I want the Young's modulus of Mg2ZnO3 (I4/mmm) to come to 252 GPa, within 1 GPa, and I search for the biaxial strain in the (001) plane that achieves this with PBEsol calculations in Quantum ESPRESSO. For this exercise, runs are possible at 0, +0.75, +1.5 and +2.25 % only.

The first calculation is at 0 %. It gives 260 GPa. Too high on the first run, at a setting that cannot be pushed further: so the remaining candidates all lie on one side. The next run uses +1.5 % and gives 243 GPa.

By a straight line through the two most recent points, the target lies at about +0.71 %. At +0.75 %, the closest setting I can use, I get 252 GPa. This is within the tolerance of the target, so I stop here after three runs.